The aim was to find the biaxial strain in the (100) plane at which the density of Sn3TeSe2 (I4/mmm) reached 6.421 g/cm³, within 0.010 g/cm³. This was answered with PBEsol calculations in VASP. The set of settings was fixed in advance at -2, -1, 0, +1 and +2 %, so runs could be made at these values only.

A first run at 0 % gave 6.356 g/cm³. The value so far was too low. Since stretching a crystal usually lowers its density, the next run used −1 %, which gave 6.419 g/cm³. This was close enough to 6.421 g/cm³, and the search was closed after two runs.